## Search for a target Debye temperature among crystals of space group C2/m

The target was a Debye temperature of 424.79 K, within 9.00 K, and the candidates were 14 crystals of space group C2/m. I calculated them one at a time with PBEsol in VASP. Values of volume per atom for all candidates were available from earlier calculations, as follows:

```
candidate   volume per atom (Å³)
LaGa2Ag3O6                13.805
Na3LuY2S6                 21.777
Li3In2CoO6                 9.979
Sc2GaIn3N6                11.624
LiCrS2                    14.911
Al2GaCu3O6                10.264
ZrHf3N4                   11.443
YIn2Cu3O6                 14.181
VInCd2O6                  11.633
Al5Ni                     14.642
Al5Cu                     15.248
LuYO3                     12.914
LaY2Cu3O6                 15.909
Ga2InCu3O6                11.797
```

Among crystals of space group C2/m, earlier results showed volume per atom and Debye temperature mostly moving in opposite directions: a larger volume per atom usually meant a lower Debye temperature. This guided the choice.

I started with ZrHf3N4, which gave 540.03 K.

Too high, so I moved to a larger volume per atom and tried Al5Cu, whose volume per atom is 15.248 Å³. The result was 422.12 K.

The result was within the tolerance, so the search among the crystals ended here after two runs.